# Tuning the strain normal to the plane of Si7Ge3 (R3m) through the biaxial strain in the (010) plane

At which biaxial strain in the (010) plane does the strain normal to the plane of Si7Ge3 (R3m) reach -0.43 %, to within 0.08 %? Calculations with PBEsol in GPAW 26.7.0 answer the question. The available runs cover -1.6, -0.8, +0.8 and +1.6 % and nothing in between.

At -1.6 %, the first calculation yields 0.90 %. The value so far is too high. Since a crystal that is stretched in a plane usually gets thinner across it, the next setting to try is -0.8 %, which gives 0.43 %. The last two results, joined by a straight line, suggest about +0.66 %. At +0.8 %, the nearest setting on offer, the value is -0.39 %. This lies close enough to the target to end the search.